The aim of this search is to identify, among 15 crystals of space group Pm that contain sulfur, one whose density equals 6.370 g/cm³ to within 0.100 g/cm³. Each candidate was calculated individually with UPET 0.3.1 at the PET-MAD-S 1.6 level.

The mean atomic mass of each candidate is already known and is listed below.

```
candidate,mean atomic mass (u)
Zr2As3PS12,46
Mg2Cd2TeS3,62
MgZnCd2TeS3,67
Mg4Ga2Ag2Se7S,65
Ta3VS10,65
Li2SeC2SN2,22
Y2Tl2S3O,87
Cd2SeS,84
TaVS5,56
InCuSeS,72
ZnHg3Se2S2,111
MgCu3SeS3,49
Cd8Te3Se3S2,99
MgHg3SeS3,100
Cd2Hg2TeSeS2,112
```

Previous results for crystals of space group Pm that contain sulfur show a general tendency for the density to be higher when the mean atomic mass is higher, and candidates were chosen with this in mind.

The first candidate is MgZnCd2TeS3, for which the density comes out at 4.395 g/cm³. Being below the target, this result points to a higher mean atomic mass. MgHg3SeS3, with 100 u, was therefore calculated next and gives 6.362 g/cm³. This is the crystal sought, identified after two runs.